At what pressure does the band gap of ScCu3Se3 (R-3) come to 0.830 eV? A result within 0.005 eV is accepted, and each run is made with vdW-DF in SIESTA. Prior to these calculations, each crystal structure was relaxed with r2SCAN. It is assumed that runs are possible at 0, 5, 10 and 15 GPa and at no other settings.

A first run is made at 0 GPa, and a value of 0.868 eV is obtained.

The value from the first run, made at a limiting setting, is too high. The search is thus confined to one side, and 5 GPa is tried next, giving 0.832 eV. This value is accepted, as it lies within the tolerance of the target.